The aim here is to find the biaxial strain in the (0001) plane at which the strain normal to the plane of Si3Ge (R3m) reaches −0.734 %, within 0.080 %. This is done with calculations using r2SCAN in the unnamed plane-wave code. No settings other than -2, -1, +1 and +2 % can be used in the calculations.

The first run, at −1 %, gives 0.396 %. At this stage the value is too high. Since a crystal that is stretched in a plane usually gets thinner across it, the search moved to +1 %, and the calculation there gave −0.374 %.

A linear estimate from the last two runs gives about +1.9 %. The next run is therefore made at +2 %, the nearest available setting, and gives −0.727 %. This result is close enough to the target of −0.734 %, and the search stops after three runs.